# Setting the density of MnSi (P2_13) by adjusting the biaxial strain in the (001) plane

To find the biaxial strain in the (001) plane at which the density of MnSi (P2_13) comes to 6.240 g/cm³ (within 0.010 g/cm³), I ran PBEsol calculations in the unnamed plane-wave code. Runs were only possible at -2.25, -1.5, -0.75 and 0 %, so the answer is limited to those points.

I began at 0 % and got 6.173 g/cm³.

The value so far is too low. Since stretching a crystal usually lowers its density, the next setting to try is -1.5 %, which gave 6.306 g/cm³.

Drawing a straight line through the last two points puts the target near -0.76 %. At -0.75 %, the closest setting available, the result is 6.240 g/cm³.

Close enough: the result is within tolerance, and three runs were needed in total.

If you want to check the numbers, every run is in the table below, in the order of the steps above.

| strain (%) | density (g/cm³) |
|---|---|
| 0 | 6.173 |
| -1.5 | 6.306 |
| -0.75 | 6.240 |